# Biaxial strain in the (001) plane as a route to a target Young's modulus in C (diamond)

The aim is to find the biaxial strain in the (001) plane at which C (diamond) has a Young's modulus of 1176 GPa, within 5 GPa. Each run is a PBEsol calculation in Quantum ESPRESSO. Only -2.25, -1.5, -0.75 and 0 % are possible as settings for the runs.

A first run at 0 % gives 1140 GPa.
An end setting was tried first, and the value it gave lies below the target. The remaining candidates are therefore all on one side. -0.75 % is next and yields 1175 GPa.
That meets the target within the tolerance, so the search finishes with two runs.